Among 8 crystals of space group Imm2, the task is to identify a crystal whose minimum direct gap equals 0.97 eV within 0.06 eV. Each candidate in turn is calculated with optB88-vdW in SIESTA. Structural relaxation had been carried out with r2SCAN before the properties were calculated.

For all candidates the mean atomic mass is available in advance, as shown below.

| candidate | mean atomic mass (u) |
|---|---|
| Zn3TeSeS | 72 |
| AlGa4As5 | 68 |
| Cd3TeSeS | 96 |
| AlGa2Sb3 | 89 |
| YAlInN3 | 45 |
| LaScAl2O6 | 33 |
| YSc2In2N5 | 48 |
| BaSrTi2O6 | 42 |

The choice was guided by a trend seen in earlier results for crystals of space group Imm2, namely that a higher mean atomic mass mostly comes with a smaller minimum direct gap. For AlGa4As5, the first candidate, the minimum direct gap is 0.74 eV. As this is below the target, the next candidate is YSc2In2N5, whose mean atomic mass of 48 u is lower. Its calculation yields 1.00 eV. With this result the search is complete: this crystal is the one that was looked for, and it took two runs to find it.